Ti2NbVN4 (C2/m): reaching a target density by varying the biaxial strain in the (100) plane

For Ti2NbVN4 (C2/m), the biaxial strain in the (100) plane is changed until the density comes to 6.269 g/cm³, within 0.007 g/cm³. Method: MACE-MPA-0. Program: MACE 0.3.16. Runs are available only at -0.8, 0, +0.8 and +1.6 %.

Run 1 at 0 % gives 6.363 g/cm³. The value is too high, and stretching a crystal usually lowers its density. So +1.6 % comes next. It gives 6.267 g/cm³. This is within the tolerance. The search ends. Exactly 6.269 g/cm³ would lie at about +1.567 %, interpolated between runs.